**Finding a crystal with a target shear modulus among crystals that contain phosphorus**

I looked for a crystal among 16 crystals that contain phosphorus whose shear modulus is 37 GPa to within 2 GPa, computing one at a time with SevenNet-0 in SevenNet.

Earlier calculations give the formation energy of each candidate:

| candidate | structure | formation energy (eV/atom) |
|---|---|---|
| Ga7As2P3N2 | Cm | -0.2401 |
| GaBP2 | P3m1 | -0.1868 |
| Zr4HfP3C2 | R-3m | -1.1680 |
| AlGa2P2N | Imm2 | -0.4104 |
| GaIn2P3 | Cc | -0.2713 |
| Ga2In2SbP3 | Cm | -0.1980 |
| InB3Sb2P2 | R3m | 0.1991 |
| Al3GaIn2P5N | P31m | -0.4127 |
| GaIn6P7 | R3m | -0.2314 |
| AlGa2AsP2 | Cm | -0.4775 |
| Ta3Nb3As2P4 | Pmm2 | -0.7945 |
| SrLi2MgP2O8 | P-3 | -2.6663 |
| Al3In5P8 | R3m | -0.3529 |
| Y3InP2N2 | P4/mmm | -0.9611 |
| KBa4P3O | I4/mcm | -1.2884 |
| Y3InP3N | P4/mmm | -1.0356 |

The choice uses a trend from earlier results for crystals that contain phosphorus: where the formation energy is higher, the shear modulus is mostly lower.

First up: GaIn2P3, giving 28 GPa.

Too low. A lower formation energy should help, so the next candidate is AlGa2AsP2, with a formation energy of -0.4775 eV/atom. It gives 32 GPa.

Linear estimate: the target sits at a formation energy near -0.7352 eV/atom. Of the remaining candidates, Ta3Nb3As2P4 (-0.7945 eV/atom) is closest, giving 61 GPa.

Short answer: no hit. If the results so far and the search rule hold, the wanted crystal should have its formation energy between -0.7945 eV/atom and -0.4775 eV/atom, and the untried candidates all lie outside that range. Closest result: AlGa2AsP2 with 32 GPa.